### Which of the crystals of space group P4/mmm comes closest to the wanted transverse speed of sound

Among 10 crystals of space group P4/mmm, one is sought whose transverse speed of sound equals 2.07 km/s to within 0.10 km/s. Candidates are calculated one by one with PBEsol in VASP.

Earlier calculations give the mean nearest-neighbour distance for every candidate. The values are as follows.

```
candidate  mean nearest-neighbour distance (Å)
Co3Cu                                    2.436
ScAlRh2                                  2.666
TaAu                                     2.868
ZrTaGe2                                  2.641
ZnCdSn2O4                                2.378
ZrMoC2                                   2.230
Sc2SN                                    2.420
Rb2PdBr4                                 2.737
ScAlIr2                                  2.676
TaNbSi2                                  2.549
```

The choice is guided by earlier results for crystals of space group P4/mmm. In these, a larger mean nearest-neighbour distance mostly accompanies a lower transverse speed of sound.

The search starts with ZnCdSn2O4, which gives 2.23 km/s.

This is too high, so a crystal with a larger mean nearest-neighbour distance is next: Sc2SN, with 2.420 Å. It gives 5.12 km/s.

The rule of thumb fails for Sc2SN, whose result moved away from the target. The mean nearest-neighbour distance is therefore only a partial guide, and the search continues. Since the value is too high, the search moves to a larger mean nearest-neighbour distance. TaAu, with 2.868 Å, gives 2.10 km/s.

The search is complete. This crystal is the one that was looked for.